Out of 12 crystals of three elements, which has a Young's modulus of 175.8 GPa, within 9.0 GPa? I computed candidates one after another with MACE-MPA-0 in MACE 0.3.16. Earlier calculations give the volume per atom of each candidate:

| candidate | volume per atom (Å³) |
|---|---|
| ZrCoP (half-Heusler) | 15.355 |
| Fe2PdRh (P4/mmm) | 13.814 |
| CaZn4Cu (Cmmm) | 17.268 |
| HfNb2O6 (P-3m1) | 10.759 |
| TlAgTe (Pnma) | 29.416 |
| ZrVC2 (R3m) | 13.847 |
| NbCrC2 (P-6m2) | 9.975 |
| AlIn2As3 (Pm) | 27.379 |
| HfRuSi (half-Heusler) | 18.264 |
| InPbO2 (P4/mmm) | 16.995 |
| NiIrW2 (Pmm2) | 14.262 |
| MnSnO3 (R3c) | 12.409 |

The choice uses a trend from earlier results for crystals of three elements: where the volume per atom is larger, the Young's modulus is mostly lower.

I started with ZrVC2. Its Young's modulus comes out as 141.5 GPa.

Too low. A smaller volume per atom should help, so the next candidate is HfNb2O6, with a volume per atom of 10.759 Å³. It gives 215.9 GPa.

Linear estimate: the target sits at a volume per atom near 12.423 Å³. Of the remaining candidates, MnSnO3 (12.409 Å³) is closest, giving 177.2 GPa.

So this one matches 175.8 GPa, and the search ends here.